## Locating the biaxial strain in the (0001) plane at which MgGeN2 (P3m1) reaches a set volume per atom

The aim is to find the biaxial strain in the (0001) plane at which MgGeN2 (P3m1) has a volume per atom of 12.436 Å³, to within 0.020 Å³. Calculations use SevenNet-l3i5 in SevenNet. Only the settings -0.75, 0, +0.75 and +1.5 % can be computed, and the search is restricted to them.

At 0 %, the first result is 12.306 Å³.

Setting +1.5 % is tried next and gives 12.568 Å³. The choice follows from the last result being too low, since stretching a crystal usually gives it more volume.

From the last two runs, a linear estimate gives +0.74 %. At +0.75 %, the closest available setting, the result is 12.438 Å³.

The result is close enough to 12.436 Å³, and no further runs are needed.